Matching a required maximum zone-centre phonon frequency without LO shift within crystals of space group R-3c that contain oxygen

Among 11 crystals of space group R-3c that contain oxygen, one with a maximum zone-centre phonon frequency without LO shift of 725.13 cm⁻¹ (tolerance 30.00 cm⁻¹) is sought. The maximum zone-centre phonon frequency without LO shift is calculated candidate by candidate using MACE-MPA-0 in MACE.

The mean atomic mass of each candidate is already known and is listed below.

```
candidate  mean atomic mass (u)
LuScO3                     53.6
NiCO3                      23.7
AlInO3                     38.0
Cs6I4O                    120.1
MnCO3                      23.0
Ni2O3                      33.1
LaGaO3                     51.3
FeBO3                      22.9
Zn3CuSbO6                  43.4
ZnSiO3                     28.3
LiNbO3                     29.6
```

Among crystals of space group R-3c that contain oxygen, a higher mean atomic mass has mostly gone with a lower maximum zone-centre phonon frequency without LO shift in earlier results. The search uses this to pick the next candidate. The search starts with NiCO3, which gives 1340.54 cm⁻¹. The value is above the target. The next candidate has a higher mean atomic mass: LuScO3, at 53.6 u, which gives 597.57 cm⁻¹. Drawing a straight line through the two latest results gives a mean atomic mass of about 48.5 u. LaGaO3, with 51.3 u, is the nearest of those remaining and gives 659.63 cm⁻¹. Since this lies below the target, the next candidate is Zn3CuSbO6, with a lower mean atomic mass of 43.4 u. It gives 710.24 cm⁻¹. With this result the crystal sought has been found, and the search ends.